# Looking through films that contain tin for a given surface energy

Our task is to find, among 14 films that contain tin, a crystal with a surface energy of 1.8 J/m², within 0.1 J/m². Each candidate gets its own LDA calculation in VASP 6.6.1.

Earlier calculations already give the mean nearest-neighbour distance of each candidate, so we list them here.

```
candidate       crystal structure    film  mean nearest-neighbour distance (Å)
LiAuSn2(10-10)              P-3m1   3.7 Å                               2.6231
ZnSnSb2(110)                I-42d   8.8 Å                               2.6419
LiCu2Sn(10-10)           P6_3/mmc   3.6 Å                               2.4300
MgSnO3(11-20)                 R-3  10.5 Å                               1.9983
BeSnAs2(11-20)                R3m   7.9 Å                               2.3108
AuSn2(111)               fluorite   3.8 Å                               2.8431
MgSnSeS(11-20)                R3m   7.8 Å                               2.5132
SnPbSb2(11-20)                R3m   4.1 Å                               2.9864
LiMg2Sn(010)                   Cm   8.1 Å                               2.8688
Ni3Sn4(001)                  C2/m  14.9 Å                               2.5232
CuPtSn2(10-10)              P-3m1  14.1 Å                               2.6113
PtSn2(111)               fluorite  11.3 Å                               2.7345
Sc2Ni2Sn(100)              P4/mbm   3.5 Å                               2.4430
HfSnO4(100)                  Cmmm  13.4 Å                               2.0088
```

Here the mean nearest-neighbour distance helps us. For films that contain tin, earlier results show that a larger mean nearest-neighbour distance mostly means a lower surface energy, so we pick candidates accordingly.

1. The first candidate is BeSnAs2(11-20), which gives 0.8 J/m².
2. Too low. We move to a smaller mean nearest-neighbour distance and take MgSnO3(11-20), whose mean nearest-neighbour distance is 1.9983 Å. It gives 1.8 J/m².

Here we find it: this is the crystal we are after.